Progress report: pressure and the shortest interatomic distance of Mo (bcc)

My target is a shortest interatomic distance of 2.736 Å for Mo (bcc), with a tolerance of 0.001 Å. I vary the pressure and calculate each setting with r2SCAN in the unnamed plane-wave code. My runs are restricted to -2, -1, 0, 0.9, 2.1, 9, 15, 22.5 and 30 GPa.

My first calculation was at −1 GPa. The result is 2.732 Å. The value so far was too low. Since pressure usually brings the atoms closer together, I moved to −2 GPa, on the side this points to, and obtained 2.735 Å. Since this is within the tolerance, no further runs were needed.